# The pressure at which Tl2CuPb2O6 (I4/mmm) reaches a chosen volume per atom

At which pressure does Tl2CuPb2O6 (I4/mmm) have a volume per atom of 14.713 Å³, within 0.070 Å³? To find out, we run r2SCAN calculations in the unnamed plane-wave code at several settings. Calculations are available only at 0, 2.5, 5 and 7.5 GPa, so the answer has to be chosen from among these settings.

The first run, at 0 GPa, gives 14.928 Å³. The result up to now is too high. It is known that pressure lowers the volume per atom, so the setting should be changed in that sense, and we therefore try 2.5 GPa, obtaining 14.569 Å³. The search therefore stops without success. The results for 0 GPa and 2.5 GPa, two neighbouring settings, enclose 14.713 Å³, but neither is within the tolerance. We report 2.5 GPa as the closest, with 14.569 Å³, and note that a straight line between the two results reaches the target at about 1.5 GPa.